## Finding the number of layers that gives MoS2 (P6_3/mmc) a chosen band gap

The target is a band gap of 1.04 eV for MoS2 (P6_3/mmc), within 0.04 eV, and the variable to adjust is the number of layers. Each run was a calculation with LDA in GPAW 26.7.0. The crystal structures had already been relaxed with rev-vdW-DF2 before these calculations were done. In practice, runs were possible at the following settings and no others: 1, 2, 3 and 5 layers.

The first run, at 2 layers, gives 1.23 eV. The result is too high, and a second point is needed to know which way to go. At 5 layers the value is 0.93 eV. Since the target falls between the values at 2 layers and 5 layers, I tried 3 layers, which lies between them, and it gives 1.04 eV. This lies close enough to the target of 1.04 eV, and the search was therefore stopped after three runs.